The goal is a mean nearest-neighbour distance of 2.07 Å for Ti3MoN2 (Imm2), within 0.01 Å. We vary the share of Ti replaced by Hf and calculate each setting with PET-OMAD-S in UPET 0.3.1. We pick the answer from 0, 33.3, 50, 83.3 and 100 %, because those are the only settings we can run.

We start at 100 % and get 2.14 Å. Our first run sits at an extreme setting, and its value comes out too high. Only settings on one side remain, so we try 83.3 % next, which gives 2.12 Å. We keep going the same way and try 50 %, which gives 2.07 Å. With this result inside the tolerance, the search is complete.